# Finding the biaxial strain in the (0001) plane that gives ZnCO3 (R-3c) a chosen density

For ZnCO3 (R-3c), I searched for the biaxial strain in the (0001) plane that gives a density of 4.389 g/cm³ within 0.005 g/cm³, using calculations with PBEsol in VASP. My calculations are limited to the settings 0, +0.75, +1.5 and +2.25 %.

I started at 0 % and got 4.454 g/cm³. The value so far was too high. Since stretching a crystal usually lowers its density, I moved to +1.5 %, which gave 4.391 g/cm³. Since this lies within the tolerance, I took it as the final result and stopped.